For Pt (fcc), we seek the pressure at which the change in volume per atom comes to -1.493 % within 0.070 %, using PBEsol calculations in GPAW. Calculations are available only at 1.5, 3, 4.5 and 6 GPa, so the answer must be chosen from these settings.

A first calculation at 3 GPa yields -1.019 %. The value is too high so far, and the direction of change is not yet known, so 6 GPa is tried next. The result is -1.976 %.

The last two points, joined by a straight line, meet the target at roughly 4.5 GPa. The closest available setting is 4.5 GPa, with a result of -1.504 %. This meets the target of -1.493 % within the tolerance, and no further runs are needed.